This section determines the pressure for which GaInSe2 (R3m) attains a minimum direct gap of 0.28 eV, to within 0.01 eV, using LDA calculations in CP2K. For this question, the available settings are 0, 2, 4 and 6 GPa. Runs at any setting in between cannot be made.

The first calculation, at 0 GPa, gives 0.25 eV. The search began at one of the two extreme settings, and the value obtained there was too low. This leaves only the settings on a single side as options, and 4 GPa was run next. It gave 0.40 eV. The target is enclosed by the runs at 0 GPa and 4 GPa. A calculation at 2 GPa, which lies between them, gives 0.28 eV. This result lies close enough to the target, so no further runs are needed.